Searching crystals that contain boron for a target formation energy

We look among 11 crystals that contain boron for one with a formation energy of -0.9588 eV/atom, to within 0.0800 eV/atom. Each candidate is calculated separately with PBEsol in VASP.

From earlier calculations, the mean nearest-neighbour distance of each candidate is already known:

| candidate | mean nearest-neighbour distance (Å) |
|---|---|
| W2SiB (P-6m2) | 2.3319 |
| YAl3B2N6 (Cm) | 1.6914 |
| MgHfB2O6 (R-3) | 1.5269 |
| LaSnB12 (P4/mmm) | 1.8643 |
| ScB2C2 (P4/mbm) | 1.7065 |
| AlInBSb3 (Cc) | 2.4394 |
| Zr2BC (P4/mmm) | 2.3778 |
| Ti3AlB (Pm-3m) | 2.2909 |
| B4As2PN (R3m) | 1.8565 |
| MgAgBO3 (P6_3/mmc) | 1.6980 |
| CuBSeS (P-4) | 2.0674 |

Earlier results for crystals that contain boron show that those with a larger mean nearest-neighbour distance mostly have a higher formation energy. We use this to guide the choice of the next candidate. Starting with B4As2PN, we obtain -0.0112 eV/atom. To bring the value down toward the target, we try a smaller mean nearest-neighbour distance. MgHfB2O6, at 1.5269 Å, gives -2.9403 eV/atom. According to a straight line through the two most recent results, the target corresponds to a mean nearest-neighbour distance of about 1.7499 Å. The candidate closest to this value is ScB2C2, with 1.7065 Å, and it produces -0.4236 eV/atom. A straight line through the last two results suggests a mean nearest-neighbour distance near 1.6683 Å. YAl3B2N6, at 1.6914 Å, is the nearest remaining candidate and yields -0.9729 eV/atom. Target met: YAl3B2N6 gives -0.9729 eV/atom.